The aim is to find, among 9 crystals that contain lithium, one with a Young's modulus of 97.33 GPa (tolerance 2.00 GPa). Each candidate is calculated in turn with SevenNet-0+D3(BJ) in SevenNet 0.13.0. The table lists the volume per atom for each candidate, from previous calculations.

| candidate | structure | volume per atom (Å³) |
|---|---|---|
| NaLi3Ta2Nb2O12 | Cm | 14.822 |
| Li3PSe2S2 | Fmm2 | 20.218 |
| BaLiH3 | cubic perovskite | 12.302 |
| Li4Si3GeO10 | P1 | 11.670 |
| BaLiF3 | cubic perovskite | 12.986 |
| LiSn2BiO6 | P4/mmm | 13.243 |
| LiTa2AuO6 | R3 | 11.703 |
| LiInO2 | P4/nmm | 11.731 |
| BaLiGaF6 | P-31c | 14.924 |

In crystals that contain lithium, the volume per atom and Young's modulus have mostly moved in opposite directions in earlier results: a larger volume per atom, a lower Young's modulus. That is used to pick the next candidate.

Starting with BaLiH3, the Young's modulus comes out as 76.55 GPa. That is below target. Next is Li4Si3GeO10, with a smaller volume per atom of 11.670 Å³. Result: 104.52 GPa. Linear estimate from the last two points: volume per atom about 11.832 Å³. Nearest candidate left: LiInO2 at 11.731 Å³. Result: 96.89 GPa. This crystal meets the target within the tolerance. Total: three runs.